**Biaxial strain in the (11-20) plane and the density of CrAgSe2 (R3m)**

Calculations with PBE in GPAW 26.7.0 are used to identify the biaxial strain in the (11-20) plane that brings the density of CrAgSe2 (R3m) to 6.331 g/cm³, within 0.020 g/cm³. The set of permitted settings comprises -3, -1.5, 0, +1.5 and +3 % and nothing beyond these.

The first run, at -1.5 %, gives 6.251 g/cm³.

The result so far is too low. The relation that stretching a crystal usually lowers its density determines the side on which the search continues, and the calculation at -3 % yields 6.342 g/cm³.

This value lies within the tolerance, and the search concludes.